At what biaxial strain in the (11-20) plane does the in-plane stress of CeTeO (P3m1) reach -0.3 GPa, within 0.1 GPa? Calculations with PBE in GPAW were used to find out. Bear in mind that we can only look at -1.6, -0.8, +0.8 and +1.6 %, since those are the settings for which runs can be done here.

At +0.8 %, the starting point, the result is 0.3 GPa. The value so far is too high. Since more stretching needs more tensile stress, the next setting to try is -0.8 %, which gives -0.3 GPa. This is within the tolerance of the target, so the search stops here after two runs.